The goal is an ionisation energy of 4.55 eV, to within 0.10 eV, among 12 films with (001) faces. Candidates are calculated one after another with HSE06 in the unnamed code. Relaxation of the structures had been done earlier, with PBE.

Earlier calculations give the following band gaps for the candidates.

```
candidate        crystal structure                     film  band gap (eV)
RbBiO2(001)                   C2/c                   10.1 Å          3.208
Si(001)                       Ia-3         13.3 Å, H-capped          0.534
Rb3B3H8F4(001)                   –   10 Å, F at the surface          6.672
In2WO6(001)               P4_2/mnm                   19.3 Å          2.684
SrCaSi(001)                   Pnma                    9.1 Å          0.590
Zr3HfO8(001)                  Immm                   10.4 Å          4.196
CO2(001)                  P4_12_12                    7.1 Å          7.556
RbBH4(001)                       –   10 Å, H at the surface          6.725
Rb3B3H8Cl4(001)                  –  10 Å, Cl at the surface          2.415
RbF(001)                 rock salt                   17.2 Å          6.514
Mg3Zn2O5(001)                 Immm                   15.1 Å          2.743
Mg2ZnO3(001)                  Immm                    4.5 Å          1.750
```

Among films with (001) faces, a larger band gap has mostly gone with a higher ionisation energy in earlier results, and the search uses this. Starting with Rb3B3H8F4(001), the ionisation energy comes out at 7.43 eV. Too high, so next comes a crystal with a smaller band gap: RbBiO2(001), at 3.208 eV. It gives 5.02 eV. Linear estimate: band gap ≈ 2.532 eV. Closest remaining candidate: Rb3B3H8Cl4(001), at 2.415 eV. Result: 4.63 eV. This crystal is the one sought, and the search ends here.